Finding the pressure at which Al (fcc) reaches a target heat capacity at 300 K

The target for Al (fcc) is a heat capacity at 300 K of 22.78 J/(K·mol of atoms), within 0.10 J/(K·mol of atoms). The setting to find is the pressure, and PBEsol calculations in VASP are used for it. The choice is limited to 0, 2.5, 5 and 10 GPa. Settings in between can't be run.

The search begins at 5 GPa, with a result of 23.03 J/(K·mol of atoms). That is too high. One run alone does not tell which way to go, so the next is at 2.5 GPa. It gives 23.37 J/(K·mol of atoms). Since the last step led away from the target, the next run is at 10 GPa, on the opposite side. It gives 22.48 J/(K·mol of atoms). Between 5 GPa and 10 GPa there are no other settings, and the target of 22.78 J/(K·mol of atoms) lies between their results. Neither result is within the tolerance, so no setting fits. The best we have is 5 GPa, giving 23.03 J/(K·mol of atoms). A linear estimate places the target near 7.3 GPa.

The table below lists every run so far, earliest first.

| pressure (GPa) | isobaric heat capacity at 300 K (J/(K·mol of atoms)) |
|---|---|
| 5 | 23.03 |
| 2.5 | 23.37 |
| 10 | 22.48 |